# Matching a required change in volume per atom within sulfur-doped crystals

Of 9 sulfur-doped crystals, which reaches a change in volume per atom of 2.78 %, within 0.20 %? Calculations with MACE-MPA-0+D3(BJ) in MACE answer this, one candidate at a time.

The table gives the distance to the site's neighbours of every candidate from earlier calculations.

```
candidate    crystal structure                     defect  mean distance to neighbours (Å)
Ta3NbO10                    Cm  S-doped, cell of 28 atoms                            2.415
TiSi5N8                     Pm  S-doped, cell of 28 atoms                            2.167
Cd8Te3Se5                   Cm  S-doped, cell of 32 atoms                            2.600
Ga2In2TeSe3               P3m1  S-doped, cell of 32 atoms                            2.541
NaLiNb2Br12                 Pc  S-doped, cell of 32 atoms                            2.176
Si2N2O                  Cmc2_1  S-doped, cell of 30 atoms                            2.153
Si3Ge3N8                   P-6  S-doped, cell of 28 atoms                            2.112
SiGe5N8                     Pm  S-doped, cell of 28 atoms                            2.193
Ca2Ga2O5                  Ima2  S-doped, cell of 36 atoms                            2.251
```

Within sulfur-doped crystals, earlier results show distance to the site's neighbours and change in volume per atom mostly moving in opposite directions, a larger distance to the site's neighbours with a smaller change in volume per atom. This guides the search.

The search starts with S-doped Ca2Ga2O5, which gives 4.78 %. Too high. Next is a crystal with a larger distance to the site's neighbours: S-doped Ta3NbO10, at 2.415 Å. It gives 2.66 %. That is close enough to the target, and this crystal is the one looked for.